We want the ionisation energy of SnC (zinc blende) to be 4.67 eV, within 0.02 eV. The question is which thickness of a hydrogen-capped film with (110) faces gives this. Calculations with r2SCAN in VASP answer it. The crystal structures were relaxed beforehand with PBEsol. Only the following settings can be computed: 3.6, 5.3, 7.1 and 8.9 Å.

First, a run at 5.3 Å. This gives 4.83 eV.

Too high. With one point we cannot tell which way to move. So we try 8.9 Å. The result is 4.66 eV. The run at 8.9 Å gives 4.66 eV, within the tolerance. The answer is 8.9 Å, found after two runs.